The minimum direct gap of crystals that contain silicon and the search for a match

Can one of 10 crystals that contain silicon reach a minimum direct gap of 5.477 eV? A match within 0.200 eV counts. We test candidates one after another with PBE0, run in VASP. Before these calculations, the structures had been relaxed with PBE.

We already know the mean atomic mass of all candidates. Here it is.

```
candidate  structure  mean atomic mass (u)
Zr2HfSiO8       Cmm2                    43
CdSi2GeO7         C2                    32
HfCdSi2O7         C2                    42
Si3Ge           Fmm2                    39
Si2Ge3Sn       I-4m2                    65
TiSiO4         F-43m                    23
Si6GeSn          R3m                    45
MgAu2SiS4     Pmn2_1                    72
CdSi2SnO7         C2                    36
CdSi2PbO7         C2                    44
```

Among crystals that contain silicon, a higher mean atomic mass mostly goes with a smaller minimum direct gap, according to earlier results. The search uses this to pick the next candidate.

1. TiSiO4 comes first. It gives 6.667 eV.
2. That is too high. So the next crystal should have a higher mean atomic mass. We pick CdSi2GeO7, with 32 u. It gives 5.524 eV.

This crystal is the one that was sought, and the search stops.